We look for the pressure at which Li6BrF5 (P2/m) has a band gap of 3.403 eV (to within 0.030 eV), using LDA in GPAW. The crystal structures were relaxed beforehand with PBE. Runs can be performed at 0, 2, 4 and 6 GPa, but not at any intermediate setting.

At 2 GPa, the first result is 3.047 eV.

This is too low, and one run does not show which way to go, so we try 6 GPa, which gives 3.421 eV.

This matches the target of 3.403 eV within the tolerance, so the search ends.

By interpolation, the setting for exactly 3.403 eV is close to 5.81 GPa.